## Search of crystals of space group Amm2 for a given formation energy

Which of 11 crystals of space group Amm2 has a formation energy of −1.6192 eV/atom, within 0.0700 eV/atom? The formation energy is calculated with PBEsol in VASP, one candidate at a time. Values of mean nearest-neighbour distance for the candidates, taken from earlier calculations:

```
candidate,mean nearest-neighbour distance (Å)
Zr2HfTiNb2N6,2.1778
Al2B2AsP3,2.1238
Fe2CoNi2Pd3,2.5517
ScSn2BiO6,2.0708
Ta2VMn3Sn2,2.6307
ZrMoH,2.0064
Mg14AlGa,3.0613
CsLuTi2O6,1.9976
Ti2TaPd3Ge3,2.5394
Y2Re4GeSnC2,2.2270
AlGa2InAs4,2.4756
```

For crystals of space group Amm2, earlier results link a larger mean nearest-neighbour distance mostly to a higher formation energy. The search uses this to choose candidates.

1. Starting with Al2B2AsP3 gives −0.1769 eV/atom.
2. Too high, hence a smaller mean nearest-neighbour distance. CsLuTi2O6, at 1.9976 Å, gives −2.9560 eV/atom.
3. A linear estimate from the last two results places the target near a mean nearest-neighbour distance of 2.0583 Å. The closest remaining candidate is ScSn2BiO6, at 2.0708 Å, giving −1.6568 eV/atom.

The value falls inside the tolerance, so the search stops with this crystal.